**Progress on adjusting biaxial strain in its plane to bring the ionisation energy of ZrSnN2Cl2 (single layer) to a target value**

For ZrSnN2Cl2 (single layer), the task is to tune the biaxial strain in its plane until the ionisation energy is 7.07 eV, within 0.01 eV. Each setting is calculated with PBEsol in GPAW 26.7.0 with local orbitals. Only the settings -2, -1, 0, +1 and +2 % are available for runs.

The first run, at 0 %, gives 7.12 eV. The value is above the target. With only one point we cannot yet see the direction, so the next run was at −2 %, giving 7.02 eV.

A linear estimate from the two most recent runs gives about −1.0 %. The nearest available setting is −1 %, which yields 7.07 eV. This lies close enough to the target value of 7.07 eV, so no further runs are needed.